## Setting the ionisation energy of GeBiTe3 (P-31m) through adjustment of the number of layers

For GeBiTe3 (P-31m), the number of layers is sought at which the ionisation energy equals 5.192 eV within 0.020 eV. The search uses rVV10 as implemented in VASP. It should be borne in mind that the workflow permits runs at 1, 2, 3 and 4 layers alone.

A first calculation at 3 layers returns 5.117 eV.

Too low so far. A second run, needed to establish the direction, is made at 2 layers and returns 5.182 eV.

The target is reached to within tolerance, and the search ends.